Screening crystals that contain molybdenum by Young's modulus

Among 11 crystals that contain molybdenum, the aim was a Young's modulus of 290.7 GPa to within 7.0 GPa. Each candidate was calculated in turn with PET-MAD-S 1.6 in UPET. The formation energy of each candidate was known from earlier calculations:

\begin{tabular}{lr}
\hline
candidate & formation energy (eV/atom) \\
\hline
ZrMoN2 (P-3m1) & -0.9853 \\
ZrMoC2 (P4/mmm) & -0.4234 \\
TaMo3N4 (P2/m) & -0.6750 \\
NbMo2 (I4/mmm) & -0.0798 \\
AlMo3 (Immm) & -0.1540 \\
TiPtMo2 (P4\_2/mmc) & -0.3504 \\
Zr3Mo3Bi2 (R32) & -0.0112 \\
NbMoC2 (P4/mmm) & -0.2798 \\
WMo (R-3m) & 0.4796 \\
Ta2W2Mo (I4mm) & -0.1006 \\
TaWMoAs3 (Amm2) & -0.2447 \\
\hline
\end{tabular}

For crystals that contain molybdenum, a higher formation energy had mostly come with a lower Young's modulus in earlier results, so the search followed that trend.

The first candidate was ZrMoC2, with a Young's modulus of 321.4 GPa. Too high: the next choice was NbMoC2, whose formation energy was higher at -0.2798 eV/atom. The result was 314.6 GPa. To bring the value down, we picked AlMo3, with a higher formation energy of -0.1540 eV/atom, and obtained 265.4 GPa. Following a straight line through the last two points to a formation energy of about -0.2187 eV/atom, we chose TaWMoAs3 (-0.2447 eV/atom). The result was 271.8 GPa. The search ended without a match. Going by the results so far and the rule that guided the search, the wanted crystal should have had a formation energy between -0.2798 eV/atom and -0.2447 eV/atom, but none of the untried candidates fell in that range. The closest result was that of TaWMoAs3, at 271.8 GPa.